The search covers 10 crystals of space group R-3m that contain carbon. Elastic constant C11 is calculated successively with PET-OMat-S in UPET until a value within 10.0 GPa of 518.0 GPa is found. The volume per atom of each candidate is known from earlier calculations:

```
candidate,volume per atom (Å³)
SiC,11.1
GeC,12.6
TaNb3C4,11.4
TaNbC2,11.3
Nb3Al4C6,11.5
Ta5Al2C3,13.9
HfCr4C5,9.2
Ta4CrC5,10.8
Na6SeC,27.6
SnC,17.0
```

Trend used for selection, valid for crystals of space group R-3m that contain carbon: a larger volume per atom usually goes with a lower elastic constant C11, according to earlier results. SiC is calculated first. Result: 494.6 GPa. The value is too low. Ta4CrC5, whose volume per atom is smaller at 10.8 Å³, is calculated next and gives 515.4 GPa. This crystal is the one that was looked for.